A target electron affinity among films with (11-20) faces

The goal is to find, among 13 films with (11-20) faces, one with an electron affinity of 3.21 eV to within 0.10 eV. We compute the electron affinity candidate by candidate, using HSE06@PBE in GPAW. Just so it's clear where the structures come from, they had been relaxed with PBEsol beforehand, not with the method used for these values.

So we start from what earlier calculations give for the band gap of each candidate:

\begin{tabular}{lrrr}
\hline
candidate & crystal structure & film & band gap (eV) \\
\hline
MgSe(11-20) & wurtzite & 8.4 Å & 3.8 \\
HfSiC2(11-20) & R3m & 9.9 Å & 1.5 \\
AlGaAsP(11-20) & – & 8 Å, P at the surface & 1.8 \\
GaBN2(11-20) & R3m & 4.3 Å & 2.0 \\
GaAlAs2(11-20) & R3m & 8.0 Å & 1.7 \\
LaAlH6(11-20) & R-3m & 6.4 Å & 3.5 \\
Zn2HgTe3(11-20) & P3m1 & 6.6 Å & 2.1 \\
Cs2BrCl(11-20) & R-3m & 10.0 Å & 5.1 \\
ZnSiN2(11-20) & R-3m & 8.5 Å & 2.6 \\
AlBN2(11-20) & R3m & 4.3 Å & 2.4 \\
BeO(11-20) & wurtzite & 8.1 Å & 7.6 \\
AlGa2As2P(11-20) & P3m1 & 7.9 Å & 1.7 \\
GeSe(11-20) & R3m & 7.8 Å & 1.1 \\
\hline
\end{tabular}

So for films with (11-20) faces, earlier results say the band gap and the electron affinity mostly move in opposite directions. A larger band gap tends to mean a smaller electron affinity, and we pick on that basis.

1. First up is GaAlAs2(11-20), at 3.85 eV.
2. That is too high, so a crystal with a larger band gap comes next: ZnSiN2(11-20), with a band gap of 2.6 eV. It gives 3.59 eV.
3. Taking a straight line through the last two results, the target lands at a band gap near 3.9 eV, so we try MgSe(11-20), at 3.8 eV, and get 3.18 eV.

So this is the crystal we were looking for.